Going through crystals that contain antimony to hit a chosen isotopically pure lattice thermal conductivity at 300 K

We're looking among 11 crystals that contain antimony for one with an isotopically pure lattice thermal conductivity at 300 K of 14.76 W/(m K), to within 0.70 W/(m K). We work through them one by one, using PBEsol in VASP. For each candidate, the transverse speed of sound is already known from earlier calculations, as shown in the table.

| candidate | transverse speed of sound (km/s) |
|---|---|
| B4Sb3P (P-43m) | 4.125 |
| Al2GaSb2As (I-4m2) | 2.670 |
| Al3Ga2InSb6 (P3m1) | 2.321 |
| Al4Sb2AsP (I-42m) | 3.021 |
| AlGa2Sb2As (Imm2) | 2.586 |
| AlGa2Sb2P (I-4m2) | 2.690 |
| Ga3InSb2As2 (P3m1) | 2.355 |
| Ga5In3Sb8 (I-4m2) | 2.071 |
| YPtSb (half-Heusler) | 2.342 |
| Ga4SbAsP2 (Pmm2) | 2.971 |
| Al2GaInSb4 (P3m1) | 2.266 |

In crystals that contain antimony, the trend from earlier results is that the isotopically pure lattice thermal conductivity at 300 K is mostly higher where the transverse speed of sound is higher. We'll let that guide the choice.

First up is Al2GaSb2As: 20.86 W/(m K).

The value being too high, the search turns to AlGa2Sb2As, which has a lower transverse speed of sound (2.586 km/s). Its calculated value is 23.06 W/(m K).

So AlGa2Sb2As took us further from the target, even though transverse speed of sound said otherwise. Transverse speed of sound is only a rough guide, and the search continues. Since the result is above the target, we pick YPtSb with its lower transverse speed of sound of 2.342 km/s. That gives 5.32 W/(m K).

From a straight line through the last two results, the target sits at about 2.472 km/s in transverse speed of sound. Nearest of the remaining candidates is Ga3InSb2As2 (2.355 km/s), which gives 14.62 W/(m K).

This one meets the target of 14.76 W/(m K) within the tolerance, which makes it the crystal we were after.